The question is which pressure brings the lattice parameter a of HgSe (P3_221) to 4.2981 Å, within 0.0060 Å. Calculations with PET-MAD-S 1.6+D3(BJ) in UPET answer it. Runs are possible only at 0, 0.5, 1 and 2 GPa.

The first run, at 0 GPa, gives 4.3364 Å. The value so far is too high. It is known that pressure usually shortens the lattice parameters. This points to 0.5 GPa. The run there gave 4.3000 Å. The value falls inside the tolerance. The search took two runs in all.